This section determines the strain along [1-100] under uniaxial stress at which the volume per atom of ZrSiC2 (P3m1) reaches 13.505 Å³, within 0.010 Å³. The answer is obtained from PBE calculations in Quantum ESPRESSO. The available runs are restricted to the settings 0, +1, +2 and +3 %.

Starting at +2 %, the calculation returns 13.578 Å³.

As the current value is too high and stretching a crystal usually gives it more volume, the search moves to +1 %. The result there is 13.507 Å³. With this result the target of 13.505 Å³ is met within the tolerance, and the search ends.